**Screening films with (100) faces that contain silicon by net spin moment per atom**

I searched 10 films with (100) faces that contain silicon for a net spin moment per atom of 0.468 μB, allowing 0.020 μB. The calculations were made with PBEsol in the unnamed plane-wave code, one candidate after another.

Earlier calculations provide the density of states near the Fermi level for all of the candidates, which I list here.

```
candidate	crystal structure	film	DOS within 0.2 eV of the Fermi level (states/eV per atom)
VNi4Si2Ge(100)	–	9 Å, V at the surface	0.71
Co3PdRu3Si3Ge2(100)	–	14 Å, Pd at the surface	0.78
CoRuSi2(100)	P2_1	13.7 Å	0.52
YMnSi(100)	P4/nmm	5.8 Å	0.92
FeMoSi2(100)	P2_1	13.9 Å	0.83
ZrTiCoSi2(100)	I-4m2	7.5 Å	0.75
LaFeSi(100)	P4/nmm	6.1 Å	1.03
ThCo2Si2(100)	I4/mmm	8.0 Å	0.57
LiLaFe2Si2(100)	–	8 Å, Li at the surface	0.81
Co2Si(100)	Pnma	7.2 Å	1.14
```

The search was guided by a trend seen in earlier results for films with (100) faces that contain silicon, namely that a higher density of states near the Fermi level mostly comes with a larger net spin moment per atom. For LaFeSi(100), the first candidate, the result was 0.325 μB. This value is too low. A higher density of states near the Fermi level was called for, so I chose Co2Si(100), at 1.14 states/eV per atom, which gave 0.471 μB. That result identifies the crystal I was looking for, and no further candidates were examined.